# A survey of crystals that contain gallium for a prescribed longitudinal speed of sound

The aim here is to identify, among 13 crystals that contain gallium, a crystal whose longitudinal speed of sound equals 7.755 km/s within 0.200 km/s. Candidates are calculated one after another with PET-MAD-S 1.6 in UPET 0.3.1. The mean nearest-neighbour distance of each candidate is known from earlier calculations and is listed below.

\begin{tabular}{lrr}
\hline
candidate & structure & mean nearest-neighbour distance (Å) \\
\hline
Sc3Al3Ga2N8 & P3m1 & 1.9480 \\
GaB6Sb2As5 & R3m & 2.1128 \\
AlGa2In4As7 & C2 & 2.5200 \\
Al2GaInP4 & Pm & 2.3842 \\
Ga2BSb3 & P3m1 & 2.4635 \\
YGa2 & P6/mmm & 2.6630 \\
Al2GaSbP2 & P3m1 & 2.4112 \\
AlGa3In2Sb6 & P3m1 & 2.6879 \\
Al2GaCd3Sb3Te3 & Cm & 2.7065 \\
Al3Ga2As5 & R3m & 2.4563 \\
Al2Ga3As3N2 & Imm2 & 2.1000 \\
Zn4AlGaAg2Se8 & Amm2 & 2.4472 \\
Sc5GaN6 & Cm & 2.0739 \\
\hline
\end{tabular}

For crystals that contain gallium, earlier results suggest that a larger mean nearest-neighbour distance usually accompanies a lower longitudinal speed of sound, and the candidates are chosen with this in mind.

Al2GaCd3Sb3Te3 is calculated first and gives 3.666 km/s.

This result is too low, so a crystal with a smaller mean nearest-neighbour distance is taken next: Sc3Al3Ga2N8, with a mean nearest-neighbour distance of 1.9480 Å. It gives 8.203 km/s.

On a linear estimate, the target should be met at a mean nearest-neighbour distance near 2.0229 Å. Sc5GaN6, with a mean nearest-neighbour distance of 2.0739 Å, is the nearest of the remaining crystals and gives 7.685 km/s.

The result matches the target of 7.755 km/s, so this crystal is the one sought.